Calculations with PBEsol in CP2K were used to determine the biaxial strain in its plane at which the maximum zone-centre phonon frequency without LO shift of HfTeS (single layer) reaches 300.4 cm⁻¹, within 0.8 cm⁻¹. No settings other than 0, +0.75, +1.5 and +2.25 % were considered in the calculations.

A first run is made at 0 %. It gives 307.9 cm⁻¹. The extreme setting used first gave too high a value. Consequently, only the settings on one side were left to be tried, and the run with +0.75 % followed, yielding 300.9 cm⁻¹. The deviation from the target is within the tolerance. The search was therefore closed.